Among 8 films with (0001) faces, I searched for one with an ionisation energy of 7.13 eV, within 0.06 eV. The calculations used PBEsol in the unnamed plane-wave code, one candidate per run. Here is the mean nearest-neighbour distance of each candidate, taken from earlier calculations.

| candidate | crystal structure | film | mean nearest-neighbour distance (Å) |
|---|---|---|---|
| Sn3N4(0001) | P6_3/m | 3.4 Å | 2.016 |
| MgNiO3(0001) | R-3 | 18.0 Å | 1.883 |
| LaOF(0001) | R-3m | 13.4 Å | 2.434 |
| GeO2(0001) | P3_221 | 19.0 Å | 1.749 |
| Si3As3N(0001) | P6_3/m | 5.7 Å | 2.065 |
| In2O3(0001) | R-3c | 14.5 Å | 2.094 |
| Sc2O3(0001) | P-3m1 | 11.1 Å | 2.101 |
| Gd2O3(0001) | – | 12 Å, O at the surface | 2.298 |

Among films with (0001) faces, a larger mean nearest-neighbour distance mostly goes with a lower ionisation energy. That is what earlier results show. It guided my choice here.

I started with Si3As3N(0001), which gives 5.36 eV.

This falls short. GeO2(0001) has a smaller mean nearest-neighbour distance, 1.749 Å, so I tried it next. It gives 8.35 eV.

The last two results, on a straight line, reach the target at a mean nearest-neighbour distance near 1.878 Å. Among the candidates left, MgNiO3(0001) is nearest with 1.883 Å. It comes out at 7.12 eV.

That matches the target of 7.13 eV. The search ends with this crystal, after three runs.